### Screening crystals that contain tantalum for a given mean nearest-neighbour distance

The aim was to find, among 12 crystals that contain tantalum, a crystal whose mean nearest-neighbour distance is 2.76 Å to within 0.03 Å. Each candidate was calculated separately using PBE in CP2K. For guidance, the table gives the known mean atomic mass of every candidate.

| candidate | mean atomic mass (u) |
|---|---|
| YScTa2Ga4As4 (C222) | 89.53 |
| TiTaSi2Ge2 (C2) | 71.71 |
| YTaSiGe (Pc) | 92.64 |
| Ta2Ru2CN3 (C2/m) | 77.26 |
| TiTaAlW (F-43m) | 109.91 |
| ZrTa3C4 (R-3m) | 85.26 |
| Ta2VSi6 (Fmmm) | 64.59 |
| LuYTa2O8 (P2) | 62.81 |
| TaSeO (Pmn2_1) | 91.97 |
| TaMo3C4 (Pm-3m) | 64.61 |
| TaSiGe (I4mm) | 93.89 |
| ZrTa (P-3m1) | 136.09 |

For crystals that contain tantalum, previous results indicate that the mean atomic mass and the mean nearest-neighbour distance tend to rise together: where the mean atomic mass is higher, the mean nearest-neighbour distance is mostly larger as well. This informs the order of candidates. The first candidate is YScTa2Ga4As4, with a calculated mean nearest-neighbour distance of 2.72 Å. Since the result is below the target, I chose a crystal with a higher mean atomic mass, namely TaSeO (91.97 u), which gave 2.12 Å. The result for TaSeO moved away from the target, against the rule of thumb, so the mean atomic mass is evidently not all that counts. Since the result is below the target, I chose a crystal with a higher mean atomic mass, namely ZrTa (136.09 u), which gave 2.99 Å. The value is too high. Moving to a lower mean atomic mass, the next candidate was TiTaAlW, with 109.91 u, and it gave 2.77 Å. This crystal is accordingly the one that was being looked for, and no further candidates need to be examined.